The aim was to find the strain along [11-20] under uniaxial stress at which the volume per atom of LuAgO2 (R-3m) came to 15.81 Å³, within 0.01 Å³. The runs used PET-OMat-S in UPET 0.3.1. Only a fixed set of settings was available for the simulations: 0, +0.5, +1 and +1.5 %.

The initial run was made at 0 % and gave 15.72 Å³.
With the current value too low, the search drew on a basic fact: stretching a crystal usually gives it more volume. Following it, the next run was made at +1 % and gave 15.81 Å³.
This matched 15.81 Å³ closely enough, and the search was complete.